Calculations with PBE, run in CP2K, are used to find the biaxial strain in the (0001) plane that brings the volume per atom of Si5Ge4Sn3 (P3m1) to 24.722 Å³, allowing 0.030 Å³ either way. Only certain settings are open to the calculations here, namely -1.5, -1, -0.5 and 0 %.

At -1 %, the starting point, the result is 24.922 Å³.

At this point the value is too high. It is well established that stretching a crystal usually gives it more volume, so -1.5 % is the sensible next step. It gives 24.709 Å³. This falls within the tolerance of the target, and the search ends after two runs.